For MgPb2TeSe2 (Imm2), the biaxial strain in the (010) plane is sought at which the mean nearest-neighbour distance equals 2.945 Å to within 0.004 Å. The runs are done with MACE-MPA-0 in MACE. The available settings are limited to -1.5, -0.75, 0, +0.75 and +1.5 %.

At 0 %, the first result is 2.924 Å. So far the value was too low. The next setting, +0.75 %, lies on the side indicated by the fact that stretching a crystal usually moves its atoms apart. Its result was 2.943 Å. This lies within the tolerance of the target, so the search ends.